The task: among 9 crystals of three elements, find a crystal with a shear modulus of 28.06 GPa, within 3.00 GPa. SevenNet 0.13.0 with SevenNet-0 calculates one candidate after another.

The table below lists the mean nearest-neighbour distance of every candidate, taken from earlier calculations.

| candidate | mean nearest-neighbour distance (Å) |
|---|---|
| Sr4Sb2O (I4/mmm) | 2.8643 |
| Mg5Cd3S8 (P-4) | 2.4847 |
| Mg6TeSe5 (P3m1) | 2.6132 |
| YGaPb (P-62m) | 2.9787 |
| Zr2N2O (I4/mmm) | 2.0637 |
| In2SiO5 (Pnma) | 1.8063 |
| Cu3AgPt (R3m) | 2.5917 |
| MgAl2O4 (spinel) | 1.9412 |
| Re2MoO9 (Cmmm) | 1.8951 |

To choose among the candidates, the search uses what earlier results show for crystals of three elements, namely that a larger mean nearest-neighbour distance mostly comes with a lower shear modulus. For Mg5Cd3S8, the first candidate, the calculated shear modulus is 19.43 GPa. The value falls short, so the search moves to a smaller mean nearest-neighbour distance. Zr2N2O, at 2.0637 Å, returns 27.46 GPa. This value meets the target of 28.06 GPa, so the search has found its crystal.